For BaSrTi2O6 (P4/mmm), the uniaxial stress should come to −3.1 GPa, within 0.6 GPa, and the task is to find the strain along [100] under uniaxial stress that does this. Calculations are made with rigid-ion Morse in LAMMPS. Runs are possible only at the following settings: -2.4, -1.2, +1.2 and +2.4 %.

Starting at +1.2 %, the calculation gives 2.8 GPa. So far the result is too high. It is known that more stretching needs more tensile stress. That points to −2.4 % as the next setting, and it gives −6.3 GPa. From the last two runs, a linear estimate gives −1.1 %. The closest setting available is −1.2 %, and it gives −3.0 GPa. The target of −3.1 GPa is now met within the tolerance, so the search ends after three runs.